### Searching crystals of three elements for a target density

Looking among 9 crystals of three elements for a density of 9.490 g/cm³ within 0.200 g/cm³. Density is calculated for one candidate at a time, with SevenNet-l3i5 in SevenNet. The candidates, with mean atomic mass as already known:

| candidate | structure | mean atomic mass (u) |
|---|---|---|
| MnMoB8 | P2/m | 23.74 |
| MnSnO3 | R3c | 44.33 |
| CdSO4 | Pmn2_1 | 34.74 |
| ZnCu3O4 | Pm-3m | 40.00 |
| TaAlO4 | Cmmm | 45.32 |
| ScVZn2 | P4/mmm | 56.66 |
| Al2AsP | R-3m | 39.96 |
| Fe3SnPb | R-3m | 98.69 |
| TaMoC2 | P-6m2 | 75.23 |

The choice is guided by earlier results for crystals of three elements: where the mean atomic mass is higher, the density is mostly higher.

ZnCu3O4 first: 6.890 g/cm³.

The value lies below the target, and a candidate with a higher mean atomic mass is taken: ScVZn2 (56.66 u), which gives 5.830 g/cm³.

Against the rule of thumb, ScVZn2 lies further from the target. Mean atomic mass is not the whole story. Continuing. Since we fell short, we look for a higher mean atomic mass. Fe3SnPb, at 98.69 u, gives 9.616 g/cm³.

This is the crystal sought, found after three runs.